Here the question is at which pressure the maximum zone-centre phonon frequency without LO shift of AlFeO3 (R32) comes to 685.90 cm⁻¹ (within 1.00 cm⁻¹). Calculations with PBEsol in the unnamed code provide the answer. Runs are available at 0, 2, 4 and 6 GPa and at no other settings.

At 0 GPa, the starting point, the result is 669.27 cm⁻¹.

Because the first run was already at a limit of the range and came out too low, the remaining choices all fall on one side. 2 GPa was next in line and produced 677.58 cm⁻¹.

A straight line through the last two runs reaches the target at about 4.0 GPa. The nearest available setting is 4 GPa, which gives 686.16 cm⁻¹.

This meets the target of 685.90 cm⁻¹ within the tolerance, which concludes the search.